## Which of the crystals with the half-Heusler structure has the linear thermal expansion coefficient at 300 K we are after?

In this example we search 8 crystals with the half-Heusler structure for one with a linear thermal expansion coefficient at 300 K of 6.21 ×10⁻⁶/K, within 0.30 ×10⁻⁶/K. Each candidate's linear thermal expansion coefficient at 300 K is calculated in turn with r2SCAN in VASP. Here is the bulk modulus of each candidate, as found in earlier calculations.

| candidate | bulk modulus (GPa) |
|---|---|
| PtIrSi | 259.87 |
| InNiSn | 96.29 |
| PtRhSi | 232.92 |
| PdPtSi | 203.45 |
| InNiBi | 82.06 |
| NiSiGe | 138.37 |
| CoPtSi | 221.20 |
| InNiSb | 95.41 |

A helpful pattern from earlier results on crystals with the half-Heusler structure is that a higher bulk modulus usually comes with a smaller linear thermal expansion coefficient at 300 K. We follow it when choosing.

The first candidate is CoPtSi. Its linear thermal expansion coefficient at 300 K comes out as 7.16 ×10⁻⁶/K.

That is too high, so we pick a crystal with a higher bulk modulus: PtRhSi, whose bulk modulus is 232.92 GPa. It gives 6.99 ×10⁻⁶/K.

We are above the target, so we go to PtIrSi, whose bulk modulus is higher at 259.87 GPa. This gives 6.31 ×10⁻⁶/K.

The result is near enough to 6.21 ×10⁻⁶/K, and this crystal is the one we wanted.